# Finding the biaxial strain in the (001) plane at which NaTiSeS (Pmm2) reached a chosen mean nearest-neighbour distance

For NaTiSeS (Pmm2), the biaxial strain in the (001) plane was varied to bring the mean nearest-neighbour distance to 2.4389 Å, within 0.0006 Å. Each run was an LDA calculation in CP2K 2026.2. Calculations could be done only for the settings 0, +1, +2 and +3 %, and no values between or beyond these were available.

A first run was made at 0 %. It gave 2.4309 Å.

At this point the value was too low. From physics, stretching a crystal usually moves its atoms apart. Following this, +1 % was run next and gave 2.4347 Å.

From a straight line through the two most recent runs, the target lay at about +2.1 %. The next run was made at +2 %, the nearest available setting, and gave 2.4390 Å.

This result was close enough to the target of 2.4389 Å, and the search was stopped after three runs.

Every calculation mentioned so far is shown in the table below, listed in the order in which it was run.

```
strain (%),mean nearest-neighbour distance (Å)
0,2.4309
1,2.4347
2,2.4390
```